This search looked for a crystal among 14 crystals of two elements whose volume per atom was 20.4 Å³ to within 0.7 Å³. Each candidate was calculated separately with r2SCAN in VASP. Values of mean atomic mass, available in advance for all candidates, are listed here.

| candidate | mean atomic mass (u) |
|---|---|
| GaP (rock salt) | 50.3 |
| CaF3 (I4/mmm) | 24.3 |
| GaAs (CsCl type) | 72.3 |
| Y2Ge3 (P-6m2) | 79.1 |
| Fe2Rh (cubic Laves) | 71.5 |
| Ti3Si (Fm-3m) | 42.9 |
| HfC (CsCl type) | 95.3 |
| InSb (rock salt) | 118.3 |
| ScAl3 (Cu3Au type) | 31.5 |
| PbS (Cmc2_1) | 119.6 |
| SrPd2 (cubic Laves) | 100.2 |
| FeS2 (Pnnm) | 40.0 |
| TiO (CsCl type) | 31.9 |
| ZnO (CsCl type) | 40.7 |

Candidates were picked using a trend seen in earlier results for crystals of two elements, where those with a higher mean atomic mass mostly showed a larger volume per atom. GaP was calculated first and gave 16.7 Å³. The result was below the target, so the next candidate had a higher mean atomic mass. This was Fe2Rh (71.5 u), which gave 12.8 Å³. Against the rule of thumb, the value for Fe2Rh lay further from the target, so mean atomic mass was not all that counted. More candidates followed. Being too low, the value called for a crystal with a higher mean atomic mass. InSb, at 118.3 u, was chosen and gave 28.3 Å³. The last two results, joined by a straight line, suggested a mean atomic mass of about 94.4 u. The next run was therefore for HfC, at 95.3 u, and gave 11.9 Å³. A straight line through the last two results put the target at a mean atomic mass of about 107.2 u. Of the remaining candidates, SrPd2 came nearest, with 100.2 u, and it gave 20.3 Å³. This crystal met the tolerance, and the search ended with it. In total, five runs were made.